Runs at different values of the pressure were performed with rVV10 in Quantum ESPRESSO in order to bring the volume per atom of Ca2GeSnF8 (P4mm) to 13.37 Å³, within 0.06 Å³. Only the settings 0, 1, 2, 3 and 4 GPa could be sampled in the runs.

Starting at 0 GPa, the calculation yields 14.27 Å³. Because pressure lowers the volume per atom, and the current value is too high, the search was moved to 1 GPa. There, 13.92 Å³ was obtained.

A linear estimate from the last two runs places the target at about 2.6 GPa. The calculation is therefore performed at 3 GPa, the closest available setting, and yields 13.37 Å³. The result therefore agrees with the target of 13.37 Å³ within the tolerance, so no further runs were made. In total, three runs were required.